Search among films that contain sulfur for a target ionisation energy

The aim was to find which of 11 films that contain sulfur had an ionisation energy of 6.458 eV, within 0.060 eV. The ionisation energy was calculated for one candidate at a time with PBE in Quantum ESPRESSO 7.5.

Earlier calculations had already given the mean nearest-neighbour distance of every candidate. These values are listed below.

```
candidate	crystal structure	film	mean nearest-neighbour distance (Å)
Y2Al2SO5(11-20)	–	11 Å, S at the surface	1.996
Y4CdAs4S(11-20)	R3m	4.5 Å	2.731
PbS(001)	rock salt	15.0 Å	2.864
Rh2S3(0001)	R-3c	7.9 Å	2.286
BeS(110)	zinc blende	12.1 Å	2.074
Zn4TeSe2S(11-20)	P3m1	6.1 Å	2.407
Zn2CdSe2S(010)	Cm	6.1 Å	2.395
Cd4Se3S(010)	Cm	10.8 Å	2.594
CdPbSeS(11-20)	P3m1	6.1 Å	2.626
Lu2Sc2SO5(001)	–	12 Å, S at the surface	2.159
CrAgS2(11-20)	R3m	7.1 Å	2.342
```

For films that contain sulfur, a larger mean nearest-neighbour distance had mostly gone with a lower ionisation energy in earlier results, and this was used to decide which candidate to try. The calculation for CrAgS2(11-20), taken first, gave 4.934 eV. Since the value fell short of the target, Y2Al2SO5(11-20), with its smaller mean nearest-neighbour distance of 1.996 Å, was taken next, giving 7.392 eV. A straight line through the last two results put the target at a mean nearest-neighbour distance of about 2.127 Å. Of the candidates left, Lu2Sc2SO5(001) came nearest, at 2.159 Å, and gave 5.843 eV. A linear estimate from the last two results pointed to a mean nearest-neighbour distance of about 2.094 Å. The nearest remaining candidate was BeS(110) (2.074 Å), which gave 6.488 eV. Its result matched 6.458 eV within the tolerance, which made it the crystal looked for.